### Screening crystals of space group Pmm2 for a given net spin moment per atom

The aim here is to find, among 13 crystals of space group Pmm2, one with a net spin moment per atom of 0.42 μB to within 0.06 μB. Each candidate is calculated in turn using LDA in FLEUR. The crystal structures had been relaxed beforehand with PBEsol.

Each candidate's density of states near the Fermi level has been calculated before, and the values are gathered here.

<table>
<tr><th>candidate</th><th>DOS within 0.2 eV of the Fermi level (states/eV per atom)</th></tr>
<tr><td>Co3Ir</td><td>1.294</td></tr>
<tr><td>GaCuSn2O6</td><td>0.179</td></tr>
<tr><td>VAuSeO</td><td>0.761</td></tr>
<tr><td>Fe2NiPt</td><td>0.988</td></tr>
<tr><td>Fe2NiPd</td><td>0.913</td></tr>
<tr><td>VAgSeO</td><td>0.620</td></tr>
<tr><td>HfFeCoNi</td><td>1.006</td></tr>
<tr><td>NiPd2Rh</td><td>1.920</td></tr>
<tr><td>InCuSn2O6</td><td>0.246</td></tr>
<tr><td>MnNiPd2</td><td>1.351</td></tr>
<tr><td>Hf2TiCrN4</td><td>0.397</td></tr>
<tr><td>Co3Ni2Pd3</td><td>1.239</td></tr>
<tr><td>CoNiPd2</td><td>1.098</td></tr>
</table>

For crystals of space group Pmm2, a higher density of states near the Fermi level has mostly gone along with a larger net spin moment per atom in earlier results. That trend guides which candidate to try.

Our first calculation, for GaCuSn2O6, yields 0.00 μB. The last result is too low, which points to a crystal with a higher density of states near the Fermi level. For VAgSeO, with 0.620 states/eV per atom, we get 0.42 μB. That settles it: this is the crystal the search set out to find.